Goal for Si (Cmcm): find the biaxial strain in the (100) plane at which its mean nearest-neighbour distance reaches 2.3306 Å, within 0.0030 Å. We calculate this with SevenNet-0 in SevenNet 0.13.0. The available settings are limited to -3, -1.5, 0, +1.5 and +3 %, and the answer must be sought among these.

Run 1 at 0 % gives 2.3543 Å. −1.5 % is the next setting to try, since the current value is too high and stretching a crystal usually moves its atoms apart. It comes out at 2.3312 Å. That is within the tolerance, so the search stops here after two runs.